Finding the strain along [010] under uniaxial stress that gives Al2Ga3InN6 (Cm) a chosen band gap

Using PBEsol in Quantum ESPRESSO, we look for the strain along [010] under uniaxial stress at which Al2Ga3InN6 (Cm) has a band gap of 1.690 eV, give or take 0.005 eV. The available settings are -1, 0, +1 and +2 %. Calculations at any other setting cannot be requested.

At 0 %, the first calculation gives 1.727 eV. The value is too high. With only one run we cannot tell the direction, so we try +2 % next and get 1.790 eV.

Drawing a straight line through the last two results, we expect the target near −1.2 %. We run the closest available setting, −1 %, and get 1.687 eV. With that, the target is reached within the tolerance and the workflow stops.